This search looks for the biaxial strain in the (001) plane that brings the density of Fe2Co2Ni7Pt (Pmm2) to 9.885 g/cm³ within 0.010 g/cm³. All runs use PBE in VASP. Runs are possible at 0, +1.5, +3 and +4.5 % only, so the answer has to be one of these settings.

With the setting at 0 %, the first result is 10.091 g/cm³.

So far the result is too high, and because stretching a crystal usually lowers its density, the search moves to +3 %. There the calculation gives 9.883 g/cm³.

Here the target of 9.885 g/cm³ is met within the tolerance, after two runs in total.

By interpolating between the runs, the setting that gives exactly 9.885 g/cm³ comes to about +2.97 %.